To find the biaxial strain in the (001) plane that brings the volume per atom of Si3Ge2SnN8 (C2) to 11.068 Å³, within a tolerance of 0.020 Å³, a sequence of PBE calculations was run with GPAW. It should be kept in mind that the available settings are limited to -2.4, -1.6, -0.8 and 0 %.

The search begins at 0 %, where the result is 11.326 Å³.

The result so far was too high, and since stretching a crystal usually gives it more volume, the next run used -1.6 %, which gave 11.075 Å³. This lies within the tolerance, and the search ended there.